A chosen static permittivity sought among crystals that contain selenium

Target: a static permittivity of 6.4 within 0.5, among 12 crystals that contain selenium. Each candidate is calculated in turn with PBEsol in VASP. Known band gaps of the candidates, taken from earlier calculations, are listed below.

```
candidate    structure  band gap (eV)
RbAuSe            Cmcm          1.667
LiInSe2          I-42d          1.604
MgZn2Se2S        I-4m2          1.828
Mg3Se2S         Cmc2_1          2.732
Mg3CdTeSeS2       Pmm2          1.383
Mg3ZnSe3S         Amm2          1.275
Ca2TeSe            R3m          2.524
Be4CdSe2S3         R3m          2.058
Y4TeSeO4          Cmmm          1.550
Al2SeS          Pmn2_1          1.671
ZnBeSe2           P3m1          2.191
MgZnSeS             Cc          2.212
```

In earlier results for crystals that contain selenium, band gaps and static permittivities mostly move in opposite directions: a larger band gap usually means a lower static permittivity. This guides the choice.

Candidate 1 is ZnBeSe2, with a static permittivity of 8.8. The result is too high, which points to a larger band gap. The next candidate is therefore MgZnSeS, with a band gap of 2.212 eV, and it gives 8.2. Above the target, so a larger band gap is tried next. Ca2TeSe, at 2.524 eV, gives 6.6. Ca2TeSe meets the target with 6.6, after three runs.